We run VASP 6.6.1 with PBE on ZrHfSnS6 (P3m1) and change the pressure until the mean nearest-neighbour distance lands on 2.641 Å, within 0.003 Å. The settings we can actually compute are 0, 2, 4, 6 and 8 GPa, and that is the full list.

At 8 GPa, our first calculation gives 2.580 Å.

Right now we are too low. Here the physics helps: pressure usually brings the atoms closer together. That points us to 6 GPa, which gives 2.593 Å.

A straight line through the last two runs hits the target at about -1.4 GPa. The nearest setting we can use is 0 GPa, and it gives 2.639 Å.

That is within the tolerance, so we stop here after three runs.

The table below lists every run from above, in the order we ran them.

| pressure (GPa) | mean nearest-neighbour distance (Å) |
|---|---|
| 8 | 2.580 |
| 6 | 2.593 |
| 0 | 2.639 |